# Screening crystals that contain oxygen by refractive index

We searched 11 crystals that contain oxygen for a refractive index of 2.40 (tolerance 0.03), calculating one candidate after another with PBEsol in the unnamed plane-wave code. For each candidate, the minimum direct gap from earlier calculations is as follows:

```
candidate	minimum direct gap (eV)
MgSn2TeO6 (Fm-3m)	2.2
Rb3NbO8 (I-42m)	3.0
Be4Se3O (P-43m)	1.6
Ba4Ta2O9 (P6_3/m)	4.1
La2SiGeO7 (Cm)	4.3
Mg2SiGeO6 (R3)	4.8
Ba2TaBiO6 (C2/m)	2.4
ScGaO3 (R3c)	4.0
GeO2 (Pbca)	2.0
KNbO3 (P4mm)	2.4
GeO2 (P3_121)	3.4
```

Among earlier results for crystals that contain oxygen, those with a larger minimum direct gap mostly have a lower refractive index, which guides the choice here.

First up is Mg2SiGeO6: its refractive index comes out at 1.86.

That is too low, so next is a crystal with a smaller minimum direct gap: Ba2TaBiO6, at 2.4 eV. It gives 2.38.

That identifies the crystal sought, and no further candidates are needed.